Which of 11 films that contain scandium has a band gap of 2.887 eV, within 0.100 eV? We calculate the band gap one candidate at a time with PBE in GPAW.

Below, each candidate is listed with its mean nearest-neighbour distance from earlier calculations.

| candidate | crystal structure | film | mean nearest-neighbour distance (Å) |
|---|---|---|---|
| ScZn2Cd(0001) | – | 7 Å, Zn at the surface | 2.9131 |
| Li2ScBiS4(010) | C2/m | 3.8 Å | 2.4070 |
| YScInN3(110) | I4mm | 7.1 Å | 2.2527 |
| ScInS3(10-10) | P6_3/mmc | 14.4 Å | 2.5265 |
| ScHfRu2(110) | P4/mmm | 9.1 Å | 2.7175 |
| ScAg(110) | CsCl type | 14.6 Å | 2.9092 |
| ScAg2(100) | – | 7 Å, Ag at the surface | 2.8502 |
| LiScS2(11-20) | R-3m | 7.4 Å | 2.4566 |
| ScAuGe(11-20) | P6_3mc | 6.5 Å | 2.6871 |
| Cs2ScInF6(110) | Fm-3m | 10.0 Å | 2.2865 |
| Sc2AlN3(010) | Immm | 4.5 Å | 2.0928 |

Guiding the search is a trend seen earlier in films that contain scandium, whose members with a larger mean nearest-neighbour distance mostly show a smaller band gap. For ScAg(110), the first candidate, the result is 0.000 eV. Since the result falls short, the next pick has a smaller mean nearest-neighbour distance: Cs2ScInF6(110) at 2.2865 Å, yielding 3.000 eV. With the result too high, we turn to Li2ScBiS4(010), which has a larger mean nearest-neighbour distance (2.4070 Å). Result: 2.857 eV. With this result, the crystal that was looked for is found after three runs.